The question was which of these 11 crystals of space group C2 reaches a minimum direct gap of 7.3 eV, give or take 0.2 eV. I worked through them one by one with LAK in VASP. The structures themselves come from an earlier relaxation with PBEsol. For guidance I used the known mean atomic mass of each candidate, given in this table.

```json
[
  {"candidate": "Tl3Cu5O4", "mean atomic mass (u)": 82.91},
  {"candidate": "Si2CO6", "mean atomic mass (u)": 18.24},
  {"candidate": "TiGe2O6", "mean atomic mass (u)": 32.12},
  {"candidate": "Si2Se3S", "mean atomic mass (u)": 54.19},
  {"candidate": "Li2TaNbO6", "mean atomic mass (u)": 38.37},
  {"candidate": "Si2GeSnO8", "mean atomic mass (u)": 31.29},
  {"candidate": "Sn2Se3S", "mean atomic mass (u)": 84.40},
  {"candidate": "TiSi2O6", "mean atomic mass (u)": 22.23},
  {"candidate": "K2SnPbO3", "mean atomic mass (u)": 64.59},
  {"candidate": "W3Si5Ge", "mean atomic mass (u)": 84.95},
  {"candidate": "Zr2Se3S", "mean atomic mass (u)": 75.24}
]
```

From what we already know about crystals of space group C2, a smaller minimum direct gap usually comes with a higher mean atomic mass. That guided the next pick. I started with Sn2Se3S, whose minimum direct gap came out at 1.9 eV. That was too low. I tried Si2CO6 next, with a mean atomic mass of 18.24 u, which is lower, and found 7.2 eV. So this is the crystal I was looking for, and I stopped after two runs.